# Finding the strain along [010] under uniaxial stress that gives GaIn5P6 (Pm) the minimum direct gap we want

For GaIn5P6 (Pm), we look for the strain along [010] under uniaxial stress that brings the minimum direct gap to 0.772 eV, within 0.010 eV. Each run uses PBE in GPAW. The structures we start from come out of an earlier relaxation with LDA, not with the method used here. Here the calculations cover -4.5, -3, -1.5 and 0 % and no other settings.

Running first at 0 %, we get 0.816 eV.
Starting at an end of the range, we get a value that is too high. That leaves one direction to search in. -1.5 % comes next and gives 0.770 eV.
Close enough: the result sits within the tolerance, so the search ends here.
An interpolation between the runs gives about -1.43 % for exactly 0.772 eV.